Question: which of 8 crystals of three elements has a band gap of 0.813 eV, within 0.030 eV? The band gap is calculated with r2SCAN in GPAW 26.7.0, one candidate at a time.

Each candidate's formation energy, as found in earlier calculations, is given in the table.

| candidate | formation energy (eV/atom) |
|---|---|
| HgZnTe2 (R3m) | -0.38 |
| KZn2Ga (F-43m) | 0.31 |
| Si3Ge2Sn (Imm2) | 0.08 |
| Cd4HgTe5 (I-4) | -0.50 |
| Al4CuRu (I422) | -0.32 |
| WMoSi4 (P4/mmm) | -0.38 |
| Si7GeSn12 (Pm) | 0.13 |
| Tl3SbBr6 (Fm-3m) | -0.88 |

The choice uses a trend from earlier results for crystals of three elements: where the formation energy is higher, the band gap is mostly smaller.

The search starts with Si3Ge2Sn, which gives 0.314 eV.

The result is below the target. A lower formation energy is needed, so HgZnTe2 (-0.38 eV/atom) comes next and gives 0.451 eV.

To raise the result, the next crystal has a lower formation energy: Tl3SbBr6, -0.88 eV/atom, giving 1.029 eV.

The value exceeds the target, so the choice moves to a higher formation energy. Cd4HgTe5 (-0.50 eV/atom) gives 0.830 eV.

The search is over: this is the crystal sought. Total: four runs.